**Finding the thickness of a film with (001) faces that gives Zr2Cu (I4/mmm) a chosen mean nearest-neighbour distance**

Here the thickness of a film with (001) faces serves as the setting to be tuned. The goal is a mean nearest-neighbour distance of 2.7940 Å for Zr2Cu (I4/mmm), within 0.0010 Å, as calculated with EAM in LAMMPS. The calculations are available only at the following settings: 5.5, 11, 16.6 and 22.1 Å.

The first run, at 22.1 Å, gives 2.8061 Å. The first run was made at an extreme setting. Its result was too high. This left only the settings on one side as candidates. The next choice was 16.6 Å, which gave 2.8020 Å. The last step went the right way but not far enough. The next run is at 11 Å, further on. It gives 2.7941 Å. This result lies within the tolerance, so the search ends here.